### Density of crystals that contain aluminium: search for a target value

Among 9 crystals that contain aluminium, one with a density of 4.21 g/cm³, to within 0.10 g/cm³, is sought. Each candidate is calculated in turn with LDA+U in VASP. Below, each candidate is listed with its known mean atomic mass.

| candidate | mean atomic mass (u) |
|---|---|
| SrCeAlO4 (I4mm) | 46 |
| Al2CuAsSe2 (I-4m2) | 58 |
| AlGa2Cu3S6 (C2/m) | 46 |
| LaAlAg2O4 (C2/m) | 56 |
| Al2GaCu3S6 (C2/m) | 42 |
| LaAlCu2O4 (C2/m) | 45 |
| Li2LaAlO4 (C2/m) | 30 |
| AlCuS2 (R-3m) | 39 |
| LaAlAu2O4 (C2/m) | 78 |

Earlier data on crystals that contain aluminium show that the density is mostly higher where the mean atomic mass is higher. This holds for crystals that contain aluminium and directs the search. First, LaAlCu2O4 is calculated: 5.61 g/cm³. The result exceeds the target. Li2LaAlO4, whose mean atomic mass is lower at 30 u, follows and gives 4.14 g/cm³. This crystal meets the target of 4.21 g/cm³, so the search stops here.